### Reaching a target mean nearest-neighbour distance in ZrTiSi2 (Pmmm) through the pressure

The question is at which pressure the mean nearest-neighbour distance of ZrTiSi2 (Pmmm) reaches 2.638 Å, within 0.003 Å. I answered it with PBEsol calculations in VASP. Calculations can only be done at 0, 4, 8, 12 and 16 GPa.

The first run is at 0 GPa and gives 2.697 Å. So far the value is too high. The next setting follows from the fact that pressure usually brings the atoms closer together, which points to 4 GPa. Its result is 2.682 Å. Linearly, the last two runs point to about 15.7 GPa. The nearest setting is 16 GPa, and the calculation there gives 2.639 Å. That meets the target within the tolerance, and the search ends there.

For reference, this is the full list of runs, in the sequence they were carried out:

```
pressure (GPa)  mean nearest-neighbour distance (Å)
0                                             2.697
4                                             2.682
16                                            2.639
```